Search over pressure for a chosen Fermi velocity of ZnCu (CsCl type)

The question is which pressure brings the Fermi velocity of ZnCu (CsCl type) to 13.712 ×10⁵ m/s, within 0.008 ×10⁵ m/s. Each run uses PBEsol in VASP 6.6.1. Available settings for runs: 0, 2.5, 5 and 10 GPa, and none in between.

Run one: 0 GPa, with 13.543 ×10⁵ m/s. The first run sat at the edge of the settings and fell short. Only one side is left to try. 5 GPa comes next and yields 13.631 ×10⁵ m/s.

On a straight line through the last two points, the target lies at about 9.6 GPa. A run at the nearest setting, 10 GPa, gives 13.710 ×10⁵ m/s. That is close enough to 13.712 ×10⁵ m/s, within tolerance, so no further run is made.